The question here is which biaxial strain in the (001) plane gives FeCu2SiTe4 (Fmm2) a mean nearest-neighbour distance of 2.5305 Å, within 0.0010 Å. I calculated it with PBEsol in GPAW. I have -1.6, -0.8, 0, +0.8 and +1.6 % to choose from when setting up runs, and nothing in between.

The first run, at 0 %, gives 2.5355 Å. The result so far is too high. Since stretching a crystal usually moves its atoms apart, I moved to −0.8 %, which gives 2.5308 Å. That is within the tolerance, so the search ends here.